Finding the share of Si replaced by Pb that gives Si3Ge4Sn (Amm2) a chosen lattice parameter c

Goal of this search: a lattice parameter c of 11.5691 Å for Si3Ge4Sn (Amm2), with a tolerance of 0.0600 Å. The setting varied is share of Si replaced by Pb. Calculations use PBE in GPAW. For this search, the available settings are 0, 33.3, 66.7 and 100 %. Values in between cannot be calculated.

The first run, at 66.7 %, gives 12.4373 Å.

The result is too high. One run says nothing about direction. So 33.3 % is tried. The result is 11.9362 Å.

By a straight line through the last two points, the target lies at about 9 %. The run at 0 %, the nearest setting, gives 11.5376 Å.

Close enough. The target of 11.5691 Å is reached, and the search ends after three runs.